**Locating a chosen maximum atomic spin moment among films with (110) faces**

The task is to find, among 11 films with (110) faces, one whose maximum atomic spin moment is 2.54 μB within 0.10 μB. Candidates are calculated one by one with PBE, using FLEUR. Earlier calculations give the density of states near the Fermi level of each candidate, as listed in the following table.

```
candidate       crystal structure                     film  DOS within 0.2 eV of the Fermi level (states/eV per atom)
AlFe2Sn(110)                    –   8 Å, Sn at the surface                                                       0.99
FePd(110)                  P4/mmm                    9.6 Å                                                       0.88
FeNi2(110)                 I4/mmm                    3.6 Å                                                       1.15
Ni(110)                       fcc                   11.2 Å                                                       1.81
FeRu2Si(110)              Heusler                    8.3 Å                                                       0.90
Ni2AuIr(110)                 Pmmm                    8.7 Å                                                       1.46
VCo2Sn(110)               Heusler                    4.3 Å                                                       1.34
Fe(110)                       bcc                    8.0 Å                                                       1.16
Fe2CoAu(110)                 Pmmm                    8.7 Å                                                       0.97
CoRu2Sn(110)              Heusler                    8.8 Å                                                       1.61
Li3Mn2Ag5(110)                  –  11 Å, Mn at the surface                                                       0.50
```

Among films with (110) faces, a higher density of states near the Fermi level has mostly gone together with a smaller maximum atomic spin moment in earlier results, and the search makes use of this.

1. A first calculation, for FeNi2(110), yields a maximum atomic spin moment of 3.00 μB.
2. Above the target as it is, this result calls for a crystal with a higher density of states near the Fermi level. The choice falls on VCo2Sn(110), with 1.34 states/eV per atom, which gives 0.00 μB.
3. A straight line through the last two results puts the target at a density of states near the Fermi level of about 1.18 states/eV per atom. Of the crystals left, Fe(110) comes nearest, at 1.16 states/eV per atom, and gives 2.60 μB.

With this result inside the tolerance, the search among the crystals stops here.